Using PET-OMat-S in UPET, I searched for the pressure at which CoNi6Pd (R-3m) has a lattice parameter a of 3.960 Å, within 0.006 Å. Calculations are possible at 0, 5, 10 and 20 GPa only, and at no other setting.

At 0 GPa, the first run gives 4.019 Å. So far the value is too high. Since pressure usually shortens the lattice parameters, I moved to 5 GPa, which gives 3.986 Å.

A straight line through the two latest runs points to about 8.9 GPa. The nearest available setting is 10 GPa, where I obtained 3.957 Å. The result meets the target of 3.960 Å within the tolerance, so the search ends after three runs.

The runs described above are listed below in chronological order.

| pressure (GPa) | a (Å) |
|---|---|
| 0 | 4.019 |
| 5 | 3.986 |
| 10 | 3.957 |